# Screening crystals that contain gallium for a target formation energy

Calculations with PET-MAD-S 1.6+D3(BJ) in UPET were run on one candidate at a time to find which of 12 crystals that contain gallium had a formation energy of -0.57 eV/atom, within 0.03 eV/atom.

Earlier calculations had already given mean nearest-neighbour distance for every candidate. These values are listed below.

```
candidate   structure  mean nearest-neighbour distance (Å)
Ga2InSb3         Imm2                                 2.67
Al7GaP8           R3m                                 2.36
Ga5InN6            R3                                 1.96
Al3GaAs2P2       Fmm2                                 2.39
Ga2InAs3         P3m1                                 2.48
YAl2GaN4         Pmm2                                 2.03
Sc3Al4GaN8       R-3m                                 2.07
Al4GaAs5          I-4                                 2.45
GaS            P6_3mc                                 2.33
Sc2GaIn3N6         Cm                                 2.20
GaIn2Se3           P1                                 2.52
GaAsS4            I-4                                 2.20
```

The choice was guided by earlier results for crystals that contain gallium: in most of them, a larger mean nearest-neighbour distance came with a higher formation energy.

1. Starting with Ga2InAs3, the result was -0.38 eV/atom.
2. To bring the value down toward the target, Al7GaP8 was taken next for its smaller mean nearest-neighbour distance of 2.36 Å. The result was -0.69 eV/atom.
3. The last two results, joined by a straight line, suggested a mean nearest-neighbour distance of about 2.41 Å. The next run was therefore for Al3GaAs2P2, at 2.39 Å, and gave -0.61 eV/atom.
4. Being too low, the value called for a crystal with a larger mean nearest-neighbour distance. Al4GaAs5, at 2.45 Å, was chosen and gave -0.56 eV/atom.

The tolerance was met with this crystal, and the search ended.